Calculations with PBE in VASP are used to locate the biaxial strain in the (001) plane at which the strain normal to the plane of ScAl3 (Cu3Au type) reaches 0.33 % to within 0.07 %. Runs are limited to -1.5, -0.75, +0.75 and +1.5 %, and no intermediate settings are available.

We begin at -1.5 %, which gives 0.70 %. Physically, a crystal that is stretched in a plane usually gets thinner across it. As the value so far is too high, the next run was made with -0.75 %, which yields 0.35 %. The deviation from the target is now within the tolerance. In all, two runs were made.